Screening crystals that contain tantalum by shear modulus

Which of 10 crystals that contain tantalum has a shear modulus of 40.78 GPa, to within 6.00 GPa? We calculate the shear modulus one candidate at a time with PET-OMat-S in UPET 0.3.1.

The table below lists the formation energy of each candidate, taken from earlier calculations.

```
candidate   structure  formation energy (eV/atom)
HfTa3Si4           Pm                      −0.533
TiTaAl4          Amm2                      −0.342
Ta3CrMo2N6       C2/m                      −0.741
Ta2CoRu        P4/mmm                      −0.209
TiTaAg2        P4/mmm                       0.221
TaMnAlRh        F-43m                      −0.571
Ta3VN2           P3m1                      −0.847
TaCrN2           R-3m                      −0.712
TaAl2Ru3       P4/mmm                      −0.656
TaNb2V3N6          Pm                      −1.150
```

In earlier results for crystals that contain tantalum, a higher formation energy usually came with a lower shear modulus. The search makes use of this. Our first choice is TaAl2Ru3, with a result of 112.26 GPa. This is too high, so we go to a crystal with a higher formation energy: Ta2CoRu, whose formation energy is −0.209 eV/atom. It gives 43.65 GPa. This crystal is the one we were looking for.